Calculations with SCAN, run in VASP, are made one candidate at a time to find which of 10 crystals with the cubic perovskite structure reaches a lattice parameter a of 3.769 Å, within 0.080 Å.

The table below lists the mean atomic mass of each candidate, which is already known.

```
candidate  mean atomic mass (u)
CsCdBr3                      97
LaAlO3                       43
CsPbBr3                     116
TiBiO3                       61
CsPbF3                       79
CsPbI3                      144
SnPbO3                       75
BaZrO3                       55
BaSnN3                       60
CsPbCl3                      89
```

The choice here is guided by earlier results for crystals with the cubic perovskite structure: a higher mean atomic mass mostly comes with a larger lattice parameter a. First in line is BaSnN3, with a calculated value of 4.253 Å. The result lies above the target. The next candidate therefore has a lower mean atomic mass: LaAlO3, at 43 u, which gives 3.779 Å. This is the crystal that was sought, and no further candidates need to be checked.